From a set of 14 crystals of space group R-3m, a crystal with a mean nearest-neighbour distance of 2.8747 Å (tolerance 0.0500 Å) is sought. The calculations are carried out with r2SCAN in the unnamed code, for one candidate at a time.

Each candidate is listed below with its previously known mean atomic mass.

| candidate | mean atomic mass (u) |
|---|---|
| Hg6As3P | 145.93 |
| YScIn2N4 | 52.44 |
| Ti2AlN | 34.18 |
| Na4HgAs2 | 63.20 |
| La2YH6F3 | 35.81 |
| Hf2AlC | 98.99 |
| KSbS2 | 56.24 |
| MgSn3C4N8 | 33.78 |
| InAg2 | 110.19 |
| Ba4CdHgSn2 | 137.47 |
| Sr3P2O8 | 34.83 |
| LiTiO2 | 21.70 |
| MnS | 43.50 |
| CoNiS2 | 45.44 |

For crystals of space group R-3m, previous results show a tendency for the mean nearest-neighbour distance to be larger where the mean atomic mass is higher. This is used to guide the search.

Na4HgAs2 is taken as the starting candidate, and its mean nearest-neighbour distance is found to be 2.7746 Å.

With the value too low, Hf2AlC is chosen next for its higher mean atomic mass of 98.99 u. The calculation returns 2.4456 Å.

With Hf2AlC, the value departs from the target rather than approaching it, so the mean atomic mass cannot be the sole guide. The search is continued. With the value too low, Ba4CdHgSn2 is chosen next for its higher mean atomic mass of 137.47 u. The calculation returns 3.6520 Å.

From the last two results, a linear estimate suggests a mean atomic mass of about 112.68 u. The nearest candidate still available is InAg2, with a mean atomic mass of 110.19 u. It returns 2.9053 Å.

The target is reached for InAg2, at 2.9053 Å, after four runs in total.